This section finds, by PET-OMat-S calculations in UPET 0.3.1, the strain along [001] under uniaxial stress at which the mean nearest-neighbour distance of VAlFe2 (Heusler) comes within 0.001 Å of 2.457 Å. Calculations are available only at -4.5, -3, -1.5 and 0 %.

An initial calculation at 0 % gives 2.469 Å.

It is known that stretching a crystal usually moves its atoms apart. As the value so far is too high, the search continued with -3 %. The result was 2.457 Å.

This is within the tolerance of the target, and the search ends.